The question here is at which strain along [0001] under uniaxial stress the band gap of MgHgO2 (R-3m) reaches 1.671 eV, within 0.020 eV. We answer it with PBEsol calculations in FLEUR. The structures used here come from an earlier relaxation with r2SCAN. The available settings are -1.2, 0, +1.2 and +2.4 %, and no others can be run.

At 0 %, the first calculation gives 1.821 eV. That is too high, and from one run we cannot tell which way to go, so the second run is at -1.2 %. It gives 1.880 eV. From a straight line through the last two points, the target should be at roughly +3.1 %. At +2.4 %, the nearest setting, we get 1.493 eV. A straight line through the last two runs reaches the target at about +0.7 %. The nearest available setting is +1.2 %, which gives 1.660 eV. This falls inside the tolerance, so the search is finished.